### Searching among crystals that contain ruthenium for a target elastic constant C13

We have 9 crystals that contain ruthenium and want one with an elastic constant C13 of 211.6 GPa, give or take 4.0 GPa. The elastic constant C13 is calculated with PBEsol, using VASP, for one crystal at a time. The following table gives the formation energy for each candidate, as obtained in earlier calculations.

```
candidate  structure  formation energy (eV/atom)
Ga2CoRu       P4/mmm                     −0.3209
AlCuIrRu        P4mm                     −0.1749
Nb4Ru2CN       P-3m1                     −0.5168
Ta2NbRu3      P4/mmm                     −0.2694
Al3CoNiRu       P3m1                     −0.6547
BaRu2As2      I4/mmm                     −0.6951
Co2RuMo       P4/mmm                     −0.0246
TaCoRu2       P4/mmm                     −0.1987
NiRu2          P-62m                      0.1109
```

Earlier results for crystals that contain ruthenium suggest a trend: a higher formation energy usually comes with a higher elastic constant C13. The choice of candidates follows this trend.

We begin with Nb4Ru2CN, which gives 178.8 GPa.

To bring the result up, we pick a crystal with a higher formation energy, namely Ga2CoRu at −0.3209 eV/atom. The calculation gives 164.0 GPa.

The result for Ga2CoRu moved away from the target, against the rule of thumb. So formation energy is not all that counts, and we carry on with the search. We fell short, so next comes Co2RuMo, whose formation energy of −0.0246 eV/atom is higher. Its result is 208.0 GPa.

So this crystal fits the target within the tolerance, and we stop here.